The task is to find the pressure at which Co4PdPt3 (Pmmm) has a lattice parameter b of 5.2891 Å, within 0.0040 Å. I use EAM in LAMMPS 22 Jul 2025 for the calculations. For this exercise, runs are possible at 0, 4, 8, 12 and 16 GPa only.

The first calculation is at 8 GPa. It gives 5.3008 Å. The value so far is too high. Since pressure usually shortens the lattice parameters, I know which side to search on, and I try 12 GPa next. It gives 5.2816 Å. Neither 8 GPa nor 12 GPa gives a result within the tolerance, although they are neighbours and 5.2891 Å lies between their results. There is no setting in between to try. The closest is 12 GPa, at 5.2816 Å, and a straight line between the two results suggests about 10.4 GPa.